**Finding the biaxial strain in the (001) plane that gives AlGa3In2N6 (Cm) a chosen strain normal to the plane**

This section searches for the biaxial strain in the (001) plane that gives AlGa3In2N6 (Cm) a strain normal to the plane of -2.4 %, within 0.2 %, using PBEsol in VASP 6.6.1. Calculations are available only at the following settings: -3, -1.5, +1.5 and +3 %.

At -1.5 %, the first calculation gives 1.2 %. The current value is too high. Since a crystal that is stretched in a plane usually gets thinner across it, the next setting has to lie on the side that corrects this, which is +3 %. It gives -2.4 %. That is close enough to -2.4 % to fall within the tolerance, and the search stops after two runs.